Tuning the density of CsAu (CsCl type) by pressure

This search concerns CsAu (CsCl type): which pressure gives a density of 8.9 g/cm³, within 0.1 g/cm³? Each run is a PBEsol calculation in VASP. We can only run the calculations at 0, 2, 4 and 8 GPa.

The first run, at 2 GPa, gives 8.4 g/cm³.

So far the result is too low. We know that pressure raises the density, so the next run uses 8 GPa. It gives 9.8 g/cm³.

A linear estimate based on the last two runs gives 4.1 GPa. Next is 4 GPa, the closest available setting, with a result of 8.9 g/cm³.

That is within the tolerance, and the search ends after three runs.